# Solution: choosing one of the crystals of space group R-3m by its minimum optical phonon frequency

I search 9 crystals of space group R-3m for a minimum optical phonon frequency of 54.5 cm⁻¹, allowing 7.0 cm⁻¹. One candidate at a time, I compute the minimum optical phonon frequency with PBE in VASP 6.6.1. For each candidate I already know the bulk modulus from earlier calculations:

\begin{tabular}{lr}
\hline
candidate & bulk modulus (GPa) \\
\hline
TiAlC2 & 215 \\
ZrTaSi2 & 135 \\
Zr2Si & 95 \\
CsRbI2 & 9 \\
Hf2Si & 107 \\
TlSbTe2 & 30 \\
CsLi6BiO6 & 78 \\
Ti2Si & 101 \\
CsK3Cl4 & 16 \\
\hline
\end{tabular}

Earlier results for crystals of space group R-3m show that those with a higher bulk modulus mostly have a higher minimum optical phonon frequency. I use this to choose the next candidate.

1. My first choice is ZrTaSi2, which gives 136.5 cm⁻¹.
2. To bring the value down I need a lower bulk modulus, so I calculate CsLi6BiO6 (78 GPa) and find 86.8 cm⁻¹.
3. A linear estimate from the last two results gives a bulk modulus of about 41 GPa. The closest remaining candidate is TlSbTe2 (30 GPa), which yields 38.2 cm⁻¹.

I made three runs in total. Taken together with the guiding rule, they narrow the bulk modulus of the wanted crystal to the range between 30 GPa and 78 GPa. Among the candidates still untried, none has a bulk modulus there, so I end the search without a result. The closest value was 38.2 cm⁻¹, for TlSbTe2.